**Screening of crystals of space group R3m for a chosen value of the volume per atom**

The aim is to find, among 11 crystals of space group R3m, one with a volume per atom of 28.2 Å³ to within 0.7 Å³. I compute the volume per atom for one candidate at a time using LDA in CP2K. Each candidate's mean atomic mass is known in advance, as listed in the following table.

```
candidate,mean atomic mass (u)
Ga4TeSe2S,74.6
YSc3AlN5,32.1
In2SnTe2Se2,108.8
ZnSnN2,53.0
Sn2C3,54.7
CuBiTe2,131.9
Hg2AsI,150.8
Cd2SnPb2Se5,115.3
Zn5Te4S,86.9
HgCdSe2,117.7
Si3Sn,50.7
```

Earlier results for crystals of space group R3m show that those with a higher mean atomic mass mostly have a larger volume per atom. I use this trend to guide the choice of the next candidate. For the first candidate, Zn5Te4S, the calculation gives 25.6 Å³. Since the value is too low, the next candidate should have a higher mean atomic mass. I take In2SnTe2Se2 (108.8 u), which yields 27.0 Å³. Drawing a straight line through the two most recent results, I place the target at a mean atomic mass of about 127.6 u. Among those left, CuBiTe2 (131.9 u) lies nearest and gives 31.2 Å³. A linear estimate from the last two points gives a mean atomic mass of about 115.4 u. I therefore calculate Cd2SnPb2Se5, with 115.3 u the closest remaining, and get 24.7 Å³. The last two results, joined by a straight line, place the target at a mean atomic mass of roughly 124.2 u. I take HgCdSe2, whose mean atomic mass of 117.7 u is closest, and obtain 27.8 Å³. The value agrees with 28.2 Å³ within the tolerance, so this crystal is the answer to the search.